Finding the pressure that gives LaAlO3 (cubic perovskite) the wanted band gap

We look for the pressure that brings the band gap of LaAlO3 (cubic perovskite) to 3.413 eV, to within 0.005 eV, calculating with LDA in FLEUR. The geometries were not relaxed in this step, but earlier with PBE. The settings available for the runs were 0, 3, 6, 9 and 12 GPa, and no others.

Our first run is at 9 GPa, and it comes out at 3.465 eV.

The value is above the target. With only one run we cannot tell which direction helps, so we try 6 GPa as well, which gives 3.440 eV.

Drawing a straight line through the last two results, we expect the target at about 2.8 GPa. The nearest setting we can use is 3 GPa. It gives 3.414 eV.

Since the result now agrees with the target within the tolerance, no further runs are needed.